### Screening of crystals that contain antimony for a target value of maximum zone-centre phonon frequency without LO shift

A crystal with a maximum zone-centre phonon frequency without LO shift of 337.6 cm⁻¹, within a tolerance of 9.0 cm⁻¹, is sought among 9 crystals that contain antimony. Calculations are performed one crystal at a time, with LDA in VASP. For guidance, the mean atomic mass of every candidate, known in advance, is tabulated below.

```
candidate,structure,mean atomic mass (u)
Al3Sb2As,I-4m2,66.6
Al3SbAsP,Imm2,51.4
In3SbAsP,Imm2,95.4
B3SbAsP,Imm2,43.3
CuSbI4,P2/m,115.5
Ga3SbAsP,Imm2,72.8
CdHgSb,half-Heusler,144.9
MgNiSb,half-Heusler,68.3
AlIn2SbAs2,Imm2,88.0
```

In earlier results for crystals that contain antimony, the mean atomic mass and the maximum zone-centre phonon frequency without LO shift mostly move in opposite directions: a higher mean atomic mass goes with a lower maximum zone-centre phonon frequency without LO shift. This trend is used in selecting the next candidate. The search begins with Al3SbAsP, giving 404.6 cm⁻¹. As the last result is too high, Al3Sb2As, with a higher mean atomic mass (66.6 u), was calculated next and gave 353.9 cm⁻¹. A straight line through the last two results put the target at a mean atomic mass of about 71.5 u. Of the remaining candidates, Ga3SbAsP came nearest (72.8 u) and gave 338.7 cm⁻¹. With this result inside the tolerance, the search among the crystals was concluded after three runs.